We ask which of 12 crystals of space group P-4m2 has a Young's modulus of 226.6 GPa, within 7.0 GPa. The Young's modulus is calculated with HSE06 in the unnamed plane-wave code, one candidate at a time.

The volume per atom of every candidate is already known from earlier calculations and is collected below.

```
candidate	volume per atom (Å³)
Cd2SeO	21.4
MgCdSe2	27.6
ZrTiNi2Ge2	15.7
MgCdTe2	34.5
MgCdS2	24.0
Ti2NiPtGe2	16.1
Zn2SeO	16.6
ZnGeP2	20.1
Al3CuP2Te2	23.8
ZnSiP2	19.0
Al3CuP2Se2	21.2
Al3CuP2S2	19.6
```

Within crystals of space group P-4m2, earlier results link a larger volume per atom to a lower Young's modulus in most cases, which offers a guide for the search. The search starts with Al3CuP2Te2, whose Young's modulus is found to be 90.0 GPa. Since the value is too low, we move to a crystal with a smaller volume per atom, namely ZrTiNi2Ge2 at 15.7 Å³. Its result is 230.4 GPa. That crystal meets the target within the tolerance, so the search concludes here, having taken two runs.